### Share of Co replaced by Zn and the volume per atom of HfGaCo (P-62m)

This section asks one question. What share of Co replaced by Zn gives HfGaCo (P-62m) a volume per atom of 15.9 Å³, within 0.1 Å³? Runs with PET-OMat-S in UPET 0.3.1 settle it. The calculations can be done at 0, 33.3, 66.7 and 100 % only.

A first run at 66.7 % gives 16.6 Å³.

This lies above the target. To learn which way to go, a second run follows at 33.3 %. It yields 15.9 Å³.

This is within the tolerance, and the search ends.